Target minimum direct gap of Al4SbAs3 (Cm): scan over biaxial strain in the (010) plane

The task was to find the biaxial strain in the (010) plane at which the minimum direct gap of Al4SbAs3 (Cm) reached 1.765 eV, within 0.040 eV. This was answered with calculations using HSE06@PBE in GPAW 26.7.0. The crystal structures had been relaxed beforehand with PBEsol. Only the settings 0, +1.5, +3 and +4.5 % were accessible to the calculations.

The first run, at +1.5 %, gave 1.551 eV.

This came out too low, but one run alone did not show the direction, so a second run followed at 0 %, giving 1.774 eV.

With 1.774 eV at 0 %, the target of 1.765 eV was met, after two runs.